We look among 14 crystals that contain zinc for one whose density is 4.852 g/cm³, to within 0.200 g/cm³. Each candidate is calculated separately with PET-OMat-S in UPET. The mean atomic mass of every candidate is already known:

| candidate | structure | mean atomic mass (u) |
|---|---|---|
| Zn3HgSeS3 | P3m1 | 71 |
| Zn6TeS5 | P3m1 | 57 |
| Zn2AuPdGe2 | R3m | 97 |
| ZnCd3SeS3 | Imm2 | 72 |
| La3ZnTl2 | P-3m1 | 148 |
| Mg2Zn | P-62m | 38 |
| ZnSn | Pbca | 92 |
| La2Zn6Si3Pb | P-6m2 | 80 |
| Zn2Cd3HgS6 | Cm | 72 |
| Mg2Zn2Te2SeS | Pm | 68 |
| Zn2TeSe | Pm | 84 |
| Mg4ZnCdAs4 | P-4m2 | 57 |
| MgZn2SeS2 | I-4m2 | 50 |
| ZnNiS4 | P2_1/c | 42 |

The choice is guided by earlier results for crystals that contain zinc, in which a higher mean atomic mass mostly meant a higher density.

First candidate: La3ZnTl2. Its density comes out at 8.126 g/cm³. Too high, so we go to a lower mean atomic mass: ZnSn (92 u), which gives 6.352 g/cm³. On a straight line through the last two points, the target needs a mean atomic mass of roughly 45 u. Nearest among those left: ZnNiS4, at 42 u. It gives 4.233 g/cm³. Below target. Next is MgZn2SeS2, with a higher mean atomic mass of 50 u. Result: 3.701 g/cm³. The rule of thumb fails for MgZn2SeS2: its result moves away from the target. The mean atomic mass is not the whole story, and we keep going. Since that is too low, we pick a crystal with a higher mean atomic mass, namely ZnCd3SeS3 at 72 u. It gives 4.716 g/cm³. That matches the target of 4.852 g/cm³, so this crystal is the one, found after five runs.